## HfO2 (P2_1/c): adjusting the biaxial strain in the (001) plane to obtain a set band gap

I wanted to know at which biaxial strain in the (001) plane the band gap of HfO2 (P2_1/c) would come to 4.75 eV, within 0.01 eV. This was worked out with r2SCAN calculations in GPAW 26.7.0. Calculations could be done only for the settings -2.25, -1.5, -0.75 and 0 %, and no values between or beyond these were available.

The first run, at 0 %, gave 4.60 eV. Since the first run had been at the end of the available settings and its value was too low, the remaining candidates all lay on one side. Running -0.75 % next gave 4.63 eV. The change went the right way but fell short of the target, so I went further, to -2.25 %. It gave 4.75 eV. The result was within the tolerance, and the search ended here after three runs.

The table below gives every run that was made, in the order in which it was done.

```
strain (%)	band gap (eV)
0	4.60
-0.75	4.63
-2.25	4.75
```